At which biaxial strain in the (11-20) plane does the density of Mg3HgSe2S2 (P3m1) reach 4.081 g/cm³, within 0.006 g/cm³? To answer this, calculations with r2SCAN in VASP are run at several settings. For this question we are restricted to runs at -3, -2, -1 and 0 %.

Starting at −3 %, we obtain 4.188 g/cm³. The result up to this point is too high. It is known that stretching a crystal usually lowers its density, so the setting has to be shifted accordingly, and with −1 % the calculation gives 4.116 g/cm³. A linear estimate from the last two runs places the target at roughly 0.0 %, so the next run is at the nearest available setting, 0 %. It gives 4.077 g/cm³. Since this is within the tolerance, no further runs are needed, and the search ends after three runs.

For reference, every run discussed so far is collected in the following table, in the order in which it was carried out.

| strain (%) | density (g/cm³) |
|---|---|
| −3 | 4.188 |
| −1 | 4.116 |
| 0 | 4.077 |